We searched for the biaxial strain in the (001) plane that gave ZrAs (rock salt) a Fermi velocity of 7.13 ×10⁵ m/s, within 0.01 ×10⁵ m/s. The calculations used PBE in CP2K 2026.2. The answer had to come from runs at 0, +0.5, +1 and +1.5 %. Those were the only settings allowed.

First we tried 0 %. That gave 7.21 ×10⁵ m/s. The first run had used the setting at one end of the range. Its result was too high. Only settings on one side were left. The next was +0.5 %. It gave 7.13 ×10⁵ m/s. That met the tolerance. The search was over after two runs.